**On locating a prescribed change in volume per atom among niobium-doped crystals that contain oxygen**

A change in volume per atom of -0.40 %, within 0.10 %, is to be found among 13 niobium-doped crystals that contain oxygen. Calculations with PBEsol in VASP are carried out for one candidate at a time. For each candidate, the distance to the site's neighbours has already been calculated. The values are given below.

```
candidate   crystal structure                      defect  mean distance to neighbours (Å)
TiVO4                 P-42_1m  Nb-doped, cell of 24 atoms                             1.97
TaCrO4                   Cmmm  Nb-doped, cell of 24 atoms                             1.99
Hf2CO                    R-3m  Nb-doped, cell of 28 atoms                             2.31
Ta2O5                    Pbam  Nb-doped, cell of 28 atoms                             1.92
NaLiTa2O6                  R3  Nb-doped, cell of 40 atoms                             1.99
BaSr2Ti3O9              P-3m1  Nb-doped, cell of 30 atoms                             1.98
BaSnO3       cubic perovskite  Nb-doped, cell of 40 atoms                             2.00
TiSiO4                  F-43m  Nb-doped, cell of 24 atoms                             1.87
WMoO6                    Cmcm  Nb-doped, cell of 32 atoms                             1.93
ReW2O9                   Cmmm  Nb-doped, cell of 24 atoms                             1.97
ScTaO4                     Pc  Nb-doped, cell of 24 atoms                             2.06
TiO                 NiAs type  Nb-doped, cell of 36 atoms                             2.18
YTaO4                    P2/c  Nb-doped, cell of 24 atoms                             2.02
```

Among niobium-doped crystals that contain oxygen, earlier results indicate that the change in volume per atom is mostly smaller where the distance to the site's neighbours is larger. The candidates are selected with this in mind. The search begins with Nb-doped BaSnO3, and its change in volume per atom is found to be 1.23 %. Since the value exceeds the target, a candidate with a larger distance to the site's neighbours is chosen, namely Nb-doped TiO (2.18 Å). The calculation yields 0.78 %. The value is too high. The next candidate is therefore Nb-doped Hf2CO, whose distance to the site's neighbours is larger, at 2.31 Å, and for which -0.45 % is obtained. This crystal meets the target of -0.40 % within the tolerance and is thus the one that was sought. The search required three runs.